Search over pressure for a given density of Zn2CrTe3 (Imm2)

The runs below seek the pressure at which Zn2CrTe3 (Imm2) has a density of 5.30 g/cm³, within 0.04 g/cm³. All of them were carried out with SevenNet-0 in SevenNet. The settings available for runs are 0, 1.5, 3 and 6 GPa, and each run uses exactly one of them.

The search begins at 6 GPa, where the result is 5.84 g/cm³. The result up to here was too high. Given that pressure raises the density, the appropriate next setting was 3 GPa, and it gave 5.58 g/cm³. According to a linear estimate based on the last two runs, the target is reached at about -0.2 GPa. The nearest available setting is 0 GPa, where the result is 5.23 g/cm³. The results at 0 GPa and 3 GPa bracket the target. The next calculation is therefore done at 1.5 GPa, in between, and yields 5.41 g/cm³. Although the target of 5.30 g/cm³ lies between the results of 0 GPa and 1.5 GPa, which are neighbours among the available settings, neither result is within the tolerance, so no setting was found. Of the two, 0 GPa is closer, at 5.23 g/cm³, and a straight line through both results reaches the target near 0.6 GPa.